## Finding a target electronic permittivity in crystals that contain calcium

Among 12 crystals that contain calcium, we look for an electronic permittivity of 2.074 within 0.200. Candidates are run one after another, with PBEsol in VASP 6.6.1.

We already have the band gap of every candidate from earlier calculations. The table shows them.

| candidate | band gap (eV) |
|---|---|
| CaMg2S3 (P-3m1) | 2.6 |
| KCaCO3F (P-6m2) | 4.4 |
| SrCaF4 (P4/nmm) | 6.9 |
| CaF2 (fluorite) | 7.2 |
| CaTi2SnO6 (P4mm) | 1.1 |
| Ca2MgSe3 (P-3m1) | 2.0 |
| Ca2ScNbO6 (Pmm2) | 2.4 |
| CaMgC4 (Cmmm) | 1.7 |
| CaMgAl4O8 (F-43m) | 4.4 |
| CaMg2Sb2 (P-3m1) | 0.7 |
| CaMg3F8 (Pm-3m) | 6.2 |
| CaO2 (I4/mmm) | 2.9 |

In crystals that contain calcium, a lower electronic permittivity mostly goes with a larger band gap, according to earlier results. This guides the search.

The first candidate is CaO2. Its electronic permittivity comes out as 3.496. Above target. KCaCO3F has a larger band gap, 4.4 eV, and gives 2.461. Too high. Next is CaMg3F8, whose band gap is larger, at 6.2 eV. The result is 2.196. This is the crystal we wanted. We stop here.